The question was which of 12 crystals of three elements had a shear modulus of 36.63 GPa, within 3.00 GPa. We calculated the shear modulus one candidate at a time, with CHGNet 0.3.0 in the chgnet package.

The table shows the volume per atom of the candidates, as found in earlier calculations.

| candidate | structure | volume per atom (Å³) |
|---|---|---|
| ScIn3N4 | R3m | 15.776 |
| BaCd2Sb2 | P-3m1 | 33.709 |
| VIr3O6 | R3 | 10.933 |
| HfWO5 | Pmma | 13.039 |
| ZrGeO4 | P2/c | 12.711 |
| Hf4C3N | Pm-3m | 12.321 |
| Sc2Si2O7 | C2/m | 11.820 |
| MgCd3O4 | Pm-3m | 12.870 |
| MnNi2O3 | P-3m1 | 10.066 |
| Tl2SnF6 | P-3m1 | 18.680 |
| TiVO4 | Pmmm | 10.518 |
| SnSO | P2_13 | 16.195 |

The choice followed earlier results for crystals of three elements. In these, the shear modulus was mostly lower where the volume per atom was larger. The search began with Hf4C3N, which gave 88.97 GPa. This was too high. We picked Tl2SnF6, with a larger volume per atom of 18.680 Å³. The result was 7.54 GPa. A linear estimate placed the target at a volume per atom of about 16.408 Å³. Among the remaining crystals, SnSO was closest at 16.195 Å³. It came out at 35.51 GPa. That was within the tolerance, so this crystal was the one sought. No more crystals were tried.